The search covers 11 films that contain oxygen, with the goal of an electron affinity of 2.171 eV to within 0.080 eV. Candidates are calculated one by one with optB88-vdW as implemented in SIESTA. Structural relaxation was done separately, with r2SCAN, before the properties were calculated. Values of the band gap for the candidates are known from earlier calculations and are collected below.

```
candidate,crystal structure,film,band gap (eV)
YClO(100),P4/nmm,9.7 Å,4.4
TaNO(001),C2/m,6.4 Å,1.9
MgZnO2(010),Pmc2_1,22.4 Å,1.8
Ba2MgSO6(110),Fm-3m,5.5 Å,1.5
MgHf2O5(001),Cmcm,5.2 Å,3.4
Al4CO4(110),Cmc2_1,9.6 Å,0.2
Y2O3(0001),P-3m1,11.6 Å,4.2
TaInO4(001),P2/c,5.2 Å,2.7
NbNiO4(001),P2/c,9.9 Å,0.3
Sr2TiSnO6(100),P4/mbm,11.3 Å,2.3
LaZnSbO(100),P4/nmm,4.2 Å,0.7
```

In earlier results for films that contain oxygen, those with a larger band gap mostly had a smaller electron affinity. The search relies on this trend when choosing candidates.

The first candidate is LaZnSbO(100), whose electron affinity comes out as 2.892 eV. The value exceeds the target. The next choice is Ba2MgSO6(110), which has a larger band gap of 1.5 eV, and the calculation gives 2.965 eV. The value for Ba2MgSO6(110) runs against the expected trend and lies further from the target. Other factors besides the band gap play a part, and the search continues. Because the last result is too high, the search moves to a crystal with a larger band gap, namely Sr2TiSnO6(100) (2.3 eV). The result is 3.873 eV. The result for Sr2TiSnO6(100) moved away from the target, against the rule of thumb, so the band gap is not the only factor that matters. The search continues. Since the result is above the target, a crystal with a larger band gap is chosen next. This is Y2O3(0001), whose band gap is 4.2 eV, and its result is 2.200 eV. This crystal meets the target of 2.171 eV within the tolerance, and the search ends after four runs.